The goal is the pressure that brings the mean nearest-neighbour distance of TiNiSi (Pnma) to 2.362 Å, with a tolerance of 0.002 Å. The runs use PET-MAD-S 1.6 in UPET. Our setup supports runs at 0, 3, 6 and 9 GPa only.

At 9 GPa, the first calculation yields 2.349 Å. The value so far is too low. Since pressure usually brings the atoms closer together, the search moves to 6 GPa, which gives 2.361 Å. This lies within the tolerance of the target, so the search ends here.